At which strain along [100] under uniaxial stress does the volume per atom of BiI (C2/m) come to 38.776 Å³, within 0.020 Å³? This is answered by LDA calculations carried out in CP2K. Only 0, +1, +2 and +3 % are supported as settings for new runs.

The calculation at 0 % yields 38.358 Å³. It is known that stretching a crystal usually gives it more volume. With the current value too low, +2 % was therefore chosen next, and 38.639 Å³ was obtained. A linear estimate from the last two runs puts the target near +3.0 %. At +3 %, the closest setting available, 38.788 Å³ is obtained. With this, 38.776 Å³ is matched within the tolerance after three runs, and the search is closed.